This section looks for the strain along [1-100] under uniaxial stress that gives BN (P6_3/mmc) a volume per atom of 9.05 Å³, allowing a tolerance of 0.01 Å³. The calculations were carried out with rev-vdW-DF2 in VASP. In practice, runs were possible at the following settings and no others: -0.8, 0, +0.8 and +1.6 %.

Starting at 0 % gives a value of 8.93 Å³.

It is known that stretching a crystal usually gives it more volume. As the result up to this point was too low, this pointed towards +1.6 %, which gave 9.05 Å³. This meets the target: at +1.6 % the value is 9.05 Å³, after two runs in total.